In this example we search for a value of the share of As replaced by Sb. At that value, the longitudinal speed of sound of AlAs (zinc blende) should be 6.12 km/s, give or take 0.06 km/s. We use r2SCAN+D3(BJ) in VASP 6.6.1 for every run. Keep in mind that only a few settings are available. They are 0, 25, 50, 75 and 100 %.

First we try 75 %. We obtain 5.12 km/s. We are too low. A single run cannot show the right direction. The second run, at 50 %, gives 5.39 km/s.

The last step went the right way. It did not go far enough. So we continue to 25 %, which gives 5.71 km/s. The direction was correct, but the step was too small. So we try 0 %. The result is 6.10 km/s. That is what we wanted. The target of 6.12 km/s is reached within the tolerance, and the search ends after four runs.